Among 9 crystals of space group P2_1/m, we look for one whose static permittivity equals 22, within 1, calculating one candidate after another with PBEsol in the unnamed code.

Earlier calculations give the minimum direct gap of each candidate, as listed below.

\begin{tabular}{lr}
\hline
candidate & minimum direct gap (eV) \\
\hline
Lu2Si2O7 & 5.013 \\
HfTiO4 & 3.630 \\
La2Si2O7 & 4.898 \\
Sc2Si2O7 & 4.654 \\
Th2BrN2Cl & 2.509 \\
KClO3 & 5.394 \\
Si2CN4 & 2.377 \\
Y2Si2O7 & 5.324 \\
TiSnO3 & 2.112 \\
\hline
\end{tabular}

Earlier results for crystals of space group P2_1/m show that those with a larger minimum direct gap mostly have a lower static permittivity. This guides the choice of the next candidate.

First, we calculate HfTiO4 and obtain 11. Since the value is too low, the next choice is TiSnO3, with a smaller minimum direct gap of 2.112 eV. The calculation returns 27. From a straight line through the two latest points, the target lies at a minimum direct gap of about 2.586 eV. Among the rest, Th2BrN2Cl with 2.509 eV is closest. It returns 22. This crystal matches the target of 22, so no further candidate is needed.